**Finding the strain along [001] under uniaxial stress that gives NiCuHg2 (P4/mmm) a chosen uniaxial stress**

Goal: a uniaxial stress of 0.57 GPa for NiCuHg2 (P4/mmm), within 0.04 GPa, by choosing the strain along [001] under uniaxial stress. Method: PBE, run in VASP 6.6.1. Only the settings -1.6, -0.8, +0.8 and +1.6 % are open to us.

At +0.8 %, the first run yields 0.26 GPa. So far the value is too low. We know that more stretching needs more tensile stress. The search therefore moves to +1.6 %. The result is 0.56 GPa. That result is close enough to the target of 0.57 GPa. The search stops here.